Fe3CoB4 (Pm): finding the strain along [010] under uniaxial stress that gives a chosen transverse strain

For Fe3CoB4 (Pm), the aim is a transverse strain of −0.89 % within 0.10 %. The strain along [010] under uniaxial stress is varied, and each setting is calculated with PBE in VASP. We were able to run the calculations at -3, -1.5, +1.5 and +3 %, and at no other settings.

Starting at −3 %, we obtain 1.11 %. Because a crystal that is stretched in one direction usually shrinks across it, a result that is too high tells us which side of the range to try next. We therefore choose −1.5 % and obtain 0.55 %.

Based on a linear estimate through the last two runs, the target should lie at about +2.4 %. At +3 %, the nearest available setting, the result is −1.13 %. The target lies between the results at −1.5 % and +3 %, so the next run is at +1.5 %, between them. It gives −0.55 %. The target of −0.89 % lies between the results for +1.5 % and +3 %. These are neighbouring settings, and neither is within the tolerance, so the search stops without a match. Of the two, +3 % is closer, at −1.13 %. Drawing a straight line between the results, the target would be reached at about +2.4 %.